Which biaxial strain in its plane gives SnSeS (single layer) a band gap of 1.41 eV, within 0.01 eV? Calculations with r2SCAN in GPAW settle this. Only -1.2, 0, +1.2 and +2.4 % are available as settings for the runs.

The first run, at 0 %, gives 1.35 eV. Since the value is too low and one point gives no direction, we add a run at +1.2 %, which yields 1.41 eV. This meets the target of 1.41 eV within the tolerance, which ends the search after two runs.